Finding the pressure that gives Sc2TaNbO8 (Pnc2) the wanted band gap

To find out at which pressure the band gap of Sc2TaNbO8 (Pnc2) equals 4.53 eV within 0.01 eV, a series of HSE06 runs was made in Quantum ESPRESSO. Before these calculations, all structures had been relaxed with r2SCAN. The available runs cover 0, 4, 8, 12 and 16 GPa, and nothing in between or beyond.

A first calculation at 0 GPa comes out at 4.49 eV. At the end of the range, the first run gave a value that is too low. That leaves settings on one side only. Next is 8 GPa, which gives 4.56 eV. From the last two runs, a linear estimate gives roughly 4.6 GPa. The next run is at 4 GPa, the nearest available, and gives 4.53 eV. Done: 4 GPa gives 4.53 eV, which meets the target of 4.53 eV. In all, the search needed three runs.

For reference, this is the full set of runs, in the order in which we made them.

```
pressure (GPa)  band gap (eV)
0                        4.49
8                        4.56
4                        4.53
```